Among 11 crystals of space group I4/mmm, we look for one whose volume per atom is 12.26 Å³, allowing 0.70 Å³. Each candidate's volume per atom is calculated in turn using PBE in VASP. What we know beforehand is the mean atomic mass of every candidate, listed here:

```
candidate	mean atomic mass (u)
TlSn2	147
Zr2MnN2	53
Rb3Ba	98
HfF2	72
YSc2Pt2	114
Zn2CdSe3	80
B2C	11
CaSn2	92
BiF2	82
AsP2	46
PdPt2	166
```

Among crystals of space group I4/mmm, a higher mean atomic mass has mostly gone together with a larger volume per atom in earlier results. This trend, which we apply only within crystals of space group I4/mmm, guides our choice.

1. The first candidate is Zn2CdSe3, whose volume per atom comes out at 25.86 Å³.
2. The result is too high, so we pick Zr2MnN2, which has a lower mean atomic mass of 53 u. Its calculation gives 12.43 Å³.

The search is thus finished after two runs, since this crystal is the one we set out to find.